At what biaxial strain in the (10-10) plane does the density of Ti3Nb2N5 (R-3m) reach 6.650 g/cm³, within 0.010 g/cm³? We answer this with PBEsol calculations in the unnamed code. Runs are limited to -1.6, -0.8, 0, +0.8 and +1.6 %, and no intermediate settings are available.

The first run, at 0 %, gives 6.781 g/cm³.

So far the value is too high. It is known that stretching a crystal usually lowers its density. The search therefore moves to +1.6 %, which gives 6.649 g/cm³.

This lies within the tolerance, and the search is complete after two runs in total.